### Tuning the volume per atom of Zr3NbC4 (R-3m) by biaxial strain in the (0001) plane

My aim in this section is to find the biaxial strain in the (0001) plane at which Zr3NbC4 (R-3m) attains a volume per atom of 12.148 Å³, to within 0.010 Å³. The calculations were done with PET-OMAD-S, using UPET. The available data are limited to the settings -0.5, 0, +0.5 and +1 %.

A first calculation at 0 % yields 12.228 Å³. The value so far is too high. Since stretching a crystal usually gives it more volume, I move to −0.5 %, which gives 12.150 Å³. This lies within the tolerance of the target, so I end the search here, after two runs.